Target: a density of 6.30 g/cm³ within 0.20 g/cm³, among 11 crystals of 5 elements. Each candidate is calculated in turn with r2SCAN+D3(BJ) in the unnamed code. The candidates, with their known mean atomic mass:

| candidate | mean atomic mass (u) |
|---|---|
| GaAg2BSe3S (P1) | 70.7 |
| AlGa2Ag3Se3S3 (Cm) | 68.6 |
| Al2GaTl3TeSe5 (Cm) | 104.9 |
| CaMgAlAgS4 (I-4) | 40.9 |
| Ga2CuAgTe2Se2 (C2) | 90.5 |
| Al2Ga2GeSb2Te (C2) | 79.6 |
| Te2H3C4NO (P-1) | 30.6 |
| ZrHfSiGeO8 (I-4) | 41.5 |
| Sc3ZnGaCdO8 (R3m) | 36.5 |
| AsH2C8SF3 (P-1) | 17.5 |
| Zn2Hg2TeSe2S (R3m) | 106.2 |

The choice is guided by earlier results for crystals of 5 elements: where the mean atomic mass is higher, the density is mostly higher as well. The first candidate is AlGa2Ag3Se3S3, with a density of 5.13 g/cm³. To bring the value up, Ga2CuAgTe2Se2 with a higher mean atomic mass (90.5 u) is calculated next: 5.87 g/cm³. By a straight line through the last two results, the target lies at a mean atomic mass of about 103.2 u. Al2GaTl3TeSe5 (104.9 u) is nearest and yields 6.07 g/cm³. The result is too low, so Zn2Hg2TeSe2S follows, with a higher mean atomic mass of 106.2 u. It yields 6.73 g/cm³. Mean atomic mass of the wanted crystal, as inferred from the results and the search rule: between 104.9 u and 106.2 u. No untried candidate lies in this range, so the search stops here. The closest value, 6.07 g/cm³, belongs to Al2GaTl3TeSe5.